The aim was to find, among 14 crystals that contain gallium, a crystal whose formation energy is -0.67 eV/atom to within 0.08 eV/atom. Each candidate was calculated separately using LDA in SIESTA 5.4.2. Earlier calculations provide the mean nearest-neighbour distance for every candidate, as shown in the following table.

| candidate | structure | mean nearest-neighbour distance (Å) |
|---|---|---|
| AlGa2InSb4 | Cm | 2.6573 |
| GaTe | C2/m | 2.5339 |
| Ga2SbP | R3m | 2.4252 |
| Li2Ga2TeSe3 | P3m1 | 2.5111 |
| AlGaSbP | Pmm2 | 2.4534 |
| KGaSO | Pmm2 | 2.1549 |
| AlGa2In2As5 | P1 | 2.4817 |
| Ga4TeSe2S | R3m | 2.4482 |
| Mg2Zn4GaIn3O12 | Pm | 1.9691 |
| ScGaO3 | I4/mcm | 1.9530 |
| Zn4GaCuO6 | P2/m | 2.0343 |
| Ga2TeSe | P-6m2 | 2.4888 |
| AlGaSe3 | Cm | 2.4382 |
| GaAg2BiO4 | P-3m1 | 2.0801 |

As a guide, earlier results for crystals that contain gallium suggest that a larger mean nearest-neighbour distance usually goes with a higher formation energy, and candidates are chosen on that basis.

Starting with Li2Ga2TeSe3, the result is -0.57 eV/atom. Since the result is above the target, I chose a crystal with a smaller mean nearest-neighbour distance, namely AlGa2In2As5 (2.4817 Å), which gave -0.32 eV/atom. The rule of thumb failed for AlGa2In2As5, whose result lies further from the target. Clearly the mean nearest-neighbour distance is not the only influence. Since the result is above the target, I chose a crystal with a smaller mean nearest-neighbour distance, namely AlGaSe3 (2.4382 Å), which gave -0.67 eV/atom. This crystal is accordingly the one that was being looked for, and no further candidates need to be examined.